Task for AlCuS2 (P6_3/mmc): tune the strain along [11-20] under uniaxial stress until the volume per atom hits 18.518 Å³, within 0.020 Å³. All runs use PBEsol in the unnamed plane-wave code. We can run the calculations only at -1.2, 0, +1.2 and +2.4 %.

We begin with 0 %, which yields 18.242 Å³.

The current value is too low. Because stretching a crystal usually gives it more volume, the search continues with +1.2 % and gets 18.376 Å³.

We fit a straight line to the last two runs, which hits the target near +2.5 %. The run at +2.4 %, closest to that, gives 18.507 Å³.

Target reached: +2.4 % gives 18.507 Å³. Total: three runs.